At which number of layers does the band gap of WS2 (P6_3/mmc) reach 1.647 eV, within 0.040 eV? We answer this with HSE06@PBE calculations in GPAW 26.7.0. Relaxation of the structures was done earlier with PBE+D3(BJ), not with the method used here. Calculations can be done at 1, 2, 3 and 4 layers only.

At 2 layers, the first run gives 1.885 eV.

This lies above the target. A second setting, 4 layers, is tried to find the direction. The result is 1.521 eV.

Between 2 layers and 4 layers the result crosses the target. At 3 layers it is 1.627 eV.

That is close enough to 1.647 eV. No further runs are needed.